It is to be found which of 13 crystals that contain silicon reaches a Young's modulus of 144.43 GPa to within 4.00 GPa. For this, SevenNet-0 calculations in SevenNet 0.13.0 are run on one candidate at a time. The following table lists the formation energy of the candidates, taken from earlier calculations.

```json
[
  {"candidate": "TaSi4Ge5 (I-4m2)", "formation energy (eV/atom)": 0.2039},
  {"candidate": "Co3NiSiGe (P3m1)", "formation energy (eV/atom)": -0.3385},
  {"candidate": "NiIrSi2 (Pmm2)", "formation energy (eV/atom)": -0.5675},
  {"candidate": "WSiC2 (P3m1)", "formation energy (eV/atom)": 0.0889},
  {"candidate": "TiRu2MoSi2 (Pmc2_1)", "formation energy (eV/atom)": -0.6901},
  {"candidate": "HfCu2Si2 (I4/mmm)", "formation energy (eV/atom)": -0.4293},
  {"candidate": "Zr2SiGeO8 (I-4m2)", "formation energy (eV/atom)": -2.8131},
  {"candidate": "LiCoIrSi (P3m1)", "formation energy (eV/atom)": -0.5331},
  {"candidate": "ZnCdSiGeO6 (R3)", "formation energy (eV/atom)": -1.7857},
  {"candidate": "LaNbSi2O8 (I-4m2)", "formation energy (eV/atom)": -2.7773},
  {"candidate": "Ni2SiGe (P2_1/m)", "formation energy (eV/atom)": -0.3994},
  {"candidate": "MgSiO3 (C2/m)", "formation energy (eV/atom)": -2.8022},
  {"candidate": "MgIn2Cd2SiO8 (Cm)", "formation energy (eV/atom)": -1.7937}
]
```

Earlier results for crystals that contain silicon show that those with a higher formation energy mostly have a lower Young's modulus. This trend is used to guide the choice of candidates.

A first calculation was made for HfCu2Si2, giving 96.30 GPa. The value is too low. The search moves to a lower formation energy. For ZnCdSiGeO6, with -1.7857 eV/atom, the result is 118.91 GPa. To bring the result up, a candidate with a lower formation energy is needed. The next calculation is for LaNbSi2O8, with a formation energy of -2.7773 eV/atom, and gives 145.69 GPa. With 145.69 GPa, LaNbSi2O8 meets the target. In total, three runs were made.